For La3YO6 (Pm), the share of La replaced by Lu is sought that brings the lattice parameter c to 6.69 Å, within 0.02 Å, using PBEsol calculations in CP2K 2026.2. No setting other than 0, 33.3, 66.7 and 100 % can be run.

The first run, at 100 %, gives 6.19 Å. The opening run, at an extreme setting, gave too low a value. That leaves settings on a single side. Next is 66.7 %, with a result of 6.47 Å. A straight line through the two latest results meets the target near 41 %, so the next run uses 33.3 % and gives 6.61 Å. The linear estimate from the last two runs is about 14 %. The closest setting available is 0 %, which gives 6.68 Å. That result meets the target of 6.69 Å within the tolerance. The search stops after four runs.

Each run mentioned above appears in the table below, earliest first.

| share replaced (%) | c (Å) |
|---|---|
| 100 | 6.19 |
| 66.7 | 6.47 |
| 33.3 | 6.61 |
| 0 | 6.68 |